A screen of crystals of space group P-4m2 by Debye temperature

The aim is to find, among 10 crystals of space group P-4m2, a crystal whose Debye temperature is 487.25 K to within 10.00 K. Candidates were calculated one after another using AM05 in SIESTA.

For every candidate, the mean atomic mass is known beforehand and given below.

```
candidate  mean atomic mass (u)
YGaN2                      46.7
Cd2SeS                     84.0
GaBN2                      27.1
NaLiHgTe2                  97.1
CuAgBr2                    82.8
Al4AsP3                    34.5
Hg2SeS                    128.1
Zn2SeS                     60.4
Ga2SbP                     73.0
Al2SbP                     51.7
```

Among crystals of space group P-4m2, a higher mean atomic mass has in earlier results mostly gone together with a lower Debye temperature, and the search makes use of this. The search begins with Cd2SeS, which gives 200.80 K. The next candidate is YGaN2, selected for its lower mean atomic mass of 46.7 u, since the previous value was too low. Its result is 338.68 K. To raise the result, a candidate with a lower mean atomic mass is needed. GaBN2, at 27.1 u, gives 940.72 K. Linear estimate from the last two results: a mean atomic mass of about 41.9 u. The closest remaining candidate is Al4AsP3, at 34.5 u. It gives 486.65 K. This crystal meets the target within the tolerance and is the one sought.